## The pressure that brings Ti2Fe4SnC (P4/mmm) to a chosen mean nearest-neighbour distance

Which pressure puts the mean nearest-neighbour distance of Ti2Fe4SnC (P4/mmm) at 2.392 Å, allowing 0.002 Å either way? Runs with revTPSS in VASP 6.6.1 provide the answer. Runs were possible at a fixed set of values, namely 0, 4, 8 and 12 GPa.

We start at 0 GPa. The result is 2.429 Å. The result is too high. Basic physics says that pressure usually brings the atoms closer together. This makes 4 GPa the sensible next setting. It returns 2.415 Å. A linear estimate from the last two runs puts the target near 10.6 GPa. We run at 12 GPa, the nearest setting. The result is 2.391 Å. The value falls within the tolerance. With three runs, the search is complete.